The question is which share of Sn replaced by Pb brings the density of SiGe2Sn (Cm) to 5.14 g/cm³, within 0.07 g/cm³. Runs with LDA in CP2K are used to find it. Runs could be carried out at 0, 33.3, 66.7 and 100 % and at no other setting.

At 100 %, the result is 6.44 g/cm³. The first run was made at an extreme setting. Its result was too high. This left only the settings on one side as candidates. The next choice was 33.3 %, which gave 5.58 g/cm³. The change was in the right direction but insufficient. The search continues at 0 %, which yields 5.12 g/cm³. This value is within the tolerance. The search ends after three runs.